The question is which of 10 chlorine-doped crystals has a substitution energy of 3.100 eV. A tolerance of 0.200 eV is allowed. Each candidate is calculated one at a time with r2SCAN in VASP 6.6.1.

Each candidate's distance to the site's neighbours was calculated before. The values are listed here.

```
candidate,crystal structure,defect,mean distance to neighbours (Å)
Na4SeSO8,F222,"Cl-doped, cell of 28 atoms",2.685
HfS2,–,"Cl-doped, sheet, cell of 36 atoms",2.695
Cd3Hg3Se4S2,P3m1,"Cl-doped, cell of 36 atoms",2.931
Cs3TaO8,I-42m,"Cl-doped, cell of 24 atoms",2.449
Zn3Al2S6,R3,"Cl-doped, cell of 33 atoms",2.410
Ta3NbC4,P-6m2,"Cl-doped, cell of 32 atoms",2.575
TaWO4,Cmmm,"Cl-doped, cell of 24 atoms",2.358
LiBO2,P2_1/c,"Cl-doped, cell of 32 atoms",1.922
AlCuSe2,I-42d,"Cl-doped, cell of 32 atoms",3.016
Sr3AlO,Pm-3m,"Cl-doped, cell of 40 atoms",2.847
```

We limit the rule to chlorine-doped crystals. For these, earlier results show that a larger distance to the site's neighbours mostly means a lower substitution energy. The next candidate is chosen accordingly.

First candidate: Cl-doped Cd3Hg3Se4S2, with a substitution energy of -0.206 eV.

The value is too low. We choose Cl-doped TaWO4, whose distance to the site's neighbours is smaller, at 2.358 Å. It returns 4.423 eV.

A linear estimate asks for a distance to the site's neighbours of about 2.522 Å. Of the remaining crystals, Cl-doped Ta3NbC4 is nearest, with 2.575 Å. This gives 3.080 eV.

That is the crystal we wanted. The search took three runs.